We look for the share of Cr replaced by Mo that brings the density of NbCr2 (cubic Laves) to 7.9 g/cm³, within 0.1 g/cm³, calculating each setting with r2SCAN in the unnamed plane-wave code. We can only run the calculations at 0, 25, 50, 75 and 100 %.

At 25 %, the first result is 8.3 g/cm³.
Too high so far. To learn which way to move, we add a run at 75 %, which gives 8.9 g/cm³.
The last step made things worse, so the next setting, 0 %, lies on the other side. It gives 7.9 g/cm³.
The value lies within the tolerance of the target, so no further runs are needed.

Below is the full list of runs, kept in the order in which they were done.

| share replaced (%) | density (g/cm³) |
|---|---|
| 25 | 8.3 |
| 75 | 8.9 |
| 0 | 7.9 |